## Lattice parameter c of H4C8N (P-1) as a function of pressure

This section describes a search for the pressure that brings the lattice parameter c of H4C8N (P-1) to 8.791 Å, within a tolerance of 0.010 Å. All runs used PET-OMat-S+D3(BJ) in UPET 0.3.1. The setting can take only the values 0, 1, 2 and 3 GPa, and no other values were available for the calculations.

Starting at 0 GPa, we obtain 8.880 Å. Our value is too high. We know that pressure usually shortens the lattice parameters, so the next setting to try is 1 GPa, and it yields 8.790 Å. This is within the tolerance of the target, and the search ends here.